Which of 10 crystals that contain gallium has a minimum direct gap of 2.0 eV, within 0.1 eV? We calculate the minimum direct gap for one candidate at a time with HSE06@PBE in GPAW. All calculations use structures relaxed beforehand with r2SCAN+rVV10. For all candidates, the mean atomic mass is available beforehand, as listed below.

```
candidate       mean atomic mass (u)
GaBAsP (R3m)                      47
AlGa2N3 (Fmm2)                    35
GaN (P-6m2)                       42
GaB2N3 (Fmm2)                     22
GaN (P6_3/mmc)                    42
Ga2SeS (P-6m2)                    63
GaInN2 (P-62m)                    53
GaBN2 (Aem2)                      27
GaBN2 (P-62m)                     27
GaBN2 (P3m1)                      27
```

Earlier results for crystals that contain gallium show that those with a higher mean atomic mass mostly have a smaller minimum direct gap. This guides the choice of the next candidate.

For the first candidate, GaBN2 (P3m1), the calculation yields a minimum direct gap of 2.2 eV. Since the value is too high, the next choice is AlGa2N3, with a higher mean atomic mass of 35 u. The calculation returns 2.9 eV. With AlGa2N3, the result moves the wrong way despite the rule of thumb. Other factors besides the mean atomic mass matter, and the search goes on. Since the value is too high, the next choice is GaBAsP, with a higher mean atomic mass of 47 u. The calculation returns 2.0 eV. This crystal is the one the search looks for, so the search ends here.